**In search of the right biaxial strain in the (100) plane: the maximum zone-centre phonon frequency without LO shift of Ta3VO10 (Pm)**

The aim here is to find the biaxial strain in the (100) plane at which Ta3VO10 (Pm) attains a maximum zone-centre phonon frequency without LO shift of 960 cm⁻¹, to within 4 cm⁻¹. The answer comes from calculations with PBEsol, run in the unnamed code. Within this study, a crystal can be computed at -1.5, -0.75, 0, +0.75 and +1.5 % only.

At +1.5 %, the starting point, the calculation returns 938 cm⁻¹. Since the first run already used an extreme setting and its result came out too low, there was no choice about the direction of the next step. That step was +0.75 %, with a result of 962 cm⁻¹. That is close enough to the target of 960 cm⁻¹, so the search stops after two runs. If the value is interpolated between runs, 960 cm⁻¹ itself corresponds to roughly +0.812 %.